Find the share of Sc replaced by Al for which the volume per atom of YSc2N3 (Pmmm) equals 11.8 Å³, within 0.1 Å³. The calculations use PBE and run in VASP. A calculation is possible at 0, 25, 50, 75 and 100 %, but at no other setting.

At 75 %, the first calculation gives 11.5 Å³. This is too low. One run does not show which way to go. So a second run is made at 25 %. It gives 12.3 Å³.

A straight line through the last two runs reaches the target at about 56 %. The nearest setting available is 50 %. It gives 11.8 Å³. The result lies within the tolerance. We are done after three runs.

The next table sums up every run described above. The order is the order of the runs.

\begin{tabular}{lr}
\hline
share replaced (\%) & volume per atom (Å³) \\
\hline
75 & 11.5 \\
25 & 12.3 \\
50 & 11.8 \\
\hline
\end{tabular}